## Which of the crystals of two elements has the wanted Debye temperature

Calculations in UPET with PET-OMat-S give the Debye temperature of one candidate at a time. The search covers 13 crystals of two elements. The target is 689 K, within 10 K. For every candidate, the mean atomic mass is known in advance:

```
candidate,mean atomic mass (u)
Co4N (Pm-3m),49.9
CrW (Cmmm),117.9
W5Mo3 (R32),150.9
NiIr (P4/mmm),125.5
YAu (CsCl type),142.9
Ni3Ru (R-3m),69.3
LaSm (R-3m),144.6
Al3Sn (Cmmm),49.9
Ge5C3 (P-43m),49.9
TiSi2 (Fddd),34.7
RhSi (P2_13),65.5
Ge3C (P2/m),57.5
PdSi (CsCl type),67.3
```

For crystals of two elements, earlier results help. When the mean atomic mass is higher, the Debye temperature is mostly lower. The choice follows this trend.

The first candidate is CrW. Its Debye temperature comes out at 410 K. Too low. We move to a lower mean atomic mass and pick TiSi2 (34.7 u). The result is 688 K. This is within the tolerance. It is the crystal we were looking for.